**Band gap of CsSnI3 (cubic perovskite) as a function of share of Sn replaced by Pb**

This search seeks the share of Sn replaced by Pb at which the band gap of CsSnI3 (cubic perovskite) equals 0.8 eV within 0.1 eV, computed with BLYP+D3 in SIESTA 5.4.2. Calculations are available only at 0, 33.3, 66.7 and 100 %.

At 66.7 %, the result is 1.1 eV. Too high, but the trend is not yet known. A second run at 0 % yields 0.5 eV.

The linear estimate is about 33 %. Its nearest available setting, 33.3 %, returns 0.8 eV. This satisfies the tolerance, and the search is complete after three runs.